**Search for the biaxial strain in its plane at which NbSnSe4 (single layer) reaches a target work function**

At which biaxial strain in its plane does the work function of NbSnSe4 (single layer) reach 5.677 eV, within 0.009 eV? Calculations with r2SCAN in GPAW answer this. Runs are possible only at the following settings: 0, +1, +2 and +3 %.

A first run at 0 % yields 5.506 eV. Because the first run, at the end of the range, already came out too low, the search moves to the remaining side and continues with +1 %: 5.562 eV. A straight line through the last two runs reaches the target at about +3.1 %. The nearest available setting, +3 %, gives 5.677 eV. That is close enough to the target, so the search stops here.

The table below gives every run in order of execution.

| strain (%) | work function (eV) |
|---|---|
| 0 | 5.506 |
| 1 | 5.562 |
| 3 | 5.677 |